**Finding the strain along [001] under uniaxial stress that gives CsCoCuS2 (I-4m2) a chosen density**

The question here is at which strain along [001] under uniaxial stress the density of CsCoCuS2 (I-4m2) reaches 4.82 g/cm³, within 0.01 g/cm³. I answered it with MACE-MPA-0 calculations in MACE 0.3.16. Runs are possible only at the following settings: 0, +1.5, +3 and +4.5 %.

A first run is made at 0 %. It gives 4.91 g/cm³.
So far the result is too high. Since stretching a crystal usually lowers its density, the next setting should be +3 %. The run with +3 % gives 4.85 g/cm³.
A linear estimate from the last two runs puts the target near +4.5 %. The closest setting I can use is +4.5 %. The result there is 4.82 g/cm³.
This is within the tolerance. The search is complete.